At which biaxial strain in the (001) plane does the mean nearest-neighbour distance of TiPt3Si4 (Pm) come to 2.4647 Å? The tolerance is 0.0004 Å. To answer this, I ran PET-MAD-S 1.6 calculations in UPET 0.3.1. Runs are possible only at the following settings: -2.25, -1.5, -0.75 and 0 %.

A first run is made at 0 %. It gives 2.4728 Å.

So far the result is too high. Since stretching a crystal usually moves its atoms apart, the next setting should be −0.75 %. The run with −0.75 % gives 2.4706 Å.

I drew a straight line through the last two results. It meets the target at about −2.76 %. The nearest setting is −2.25 %, which gives 2.4648 Å.

This value is close enough to 2.4647 Å. No further runs are needed.